Calculations in the unnamed code with HSE06 give the band gap of one candidate at a time. The search covers 15 crystals that contain arsenic. The target is 0.837 eV, within 0.100 eV. The structures were relaxed beforehand with r2SCAN, a different method. The table lists the known mean atomic mass of each candidate:

```json
[
  {"candidate": "In7Sb3As4 (R3m)", "mean atomic mass (u)": 105},
  {"candidate": "MgPbAsP (I2_12_12_1)", "mean atomic mass (u)": 84},
  {"candidate": "CuAsS2 (Pnma)", "mean atomic mass (u)": 51},
  {"candidate": "AlB3As2P2 (R3m)", "mean atomic mass (u)": 34},
  {"candidate": "Al2InB3SbAs5 (Cm)", "mean atomic mass (u)": 58},
  {"candidate": "BAs (zinc blende)", "mean atomic mass (u)": 43},
  {"candidate": "Ga5InAs6 (P3m1)", "mean atomic mass (u)": 76},
  {"candidate": "Ga2SbAsN2 (P3m1)", "mean atomic mass (u)": 61},
  {"candidate": "Al5SbAsP3 (R3m)", "mean atomic mass (u)": 42},
  {"candidate": "BaHfAs2 (R-3m)", "mean atomic mass (u)": 116},
  {"candidate": "BaBiAsO6 (P312)", "mean atomic mass (u)": 57},
  {"candidate": "Al6AsN5 (P31m)", "mean atomic mass (u)": 26},
  {"candidate": "In5AsP3N (R3m)", "mean atomic mass (u)": 76},
  {"candidate": "Ga6SbAs3P2 (P3m1)", "mean atomic mass (u)": 69},
  {"candidate": "Al5SbAs3P (R3m)", "mean atomic mass (u)": 51}
]
```

We can use a trend here. Earlier results for crystals that contain arsenic show that the band gap is mostly smaller where the mean atomic mass is higher. This points to the next candidate. Candidate one is CuAsS2. Its calculated band gap is 1.064 eV. The value is above the target. Next is BaBiAsO6, with a higher mean atomic mass of 57 u. It gives 3.192 eV. The result for BaBiAsO6 moved away from the target. The rule of thumb failed here. Mean atomic mass is not all that counts. The search goes on. As the result exceeds the target, the search moves to a higher mean atomic mass. The next candidate, In7Sb3As4 (105 u), yields 0.000 eV. By a straight line through the last two points, the target needs a mean atomic mass near 92 u. MgPbAsP is closest, at 84 u, and gives 0.759 eV. This is within the tolerance. It is the crystal we were looking for.